How the uniaxial strain along y sets the shortest interatomic distance of Li (bcc)

Calculations with PBE, run in the unnamed code, are used to find the uniaxial strain along y that brings the shortest interatomic distance of Li (bcc) to 2.977 Å, allowing 0.003 Å either way. Only certain settings are open to the calculations here, namely -5.68, -1.11, -0.74 and 0 %.

The first run, at -5.68 %, gives 2.919 Å.

At this point the value is too low. It is well established that stretching a crystal usually moves its atoms apart, so -0.74 % is the sensible next step. It gives 2.967 Å.

The linear estimate from the two latest runs is about +0.29 %. Running at 0 %, the nearest possible setting, gives 2.975 Å.

This falls within the tolerance of the target, and the search ends after three runs.